**Mg3Al2N4 (C2/c): setting the volume per atom with the share of Mg replaced by Zn**

Using PET-OMAD-S+D3(BJ) in UPET, we look for the share of Mg replaced by Zn that brings the volume per atom of Mg3Al2N4 (C2/c) to 12.11 Å³, with a tolerance of 0.20 Å³. The available settings are limited to 0, 16.7, 50, 83.3 and 100 %.

Our first try is at 0 %, which gives 10.51 Å³. The first run already used a setting at one end of the range, and its result came out too low. That leaves only the settings on one side, so the next run uses 50 %, which gives 10.83 Å³.

The change helped but fell short, so we continue in the same direction to 83.3 %, which yields 12.01 Å³. The result is close enough to the target, so we are done after three runs.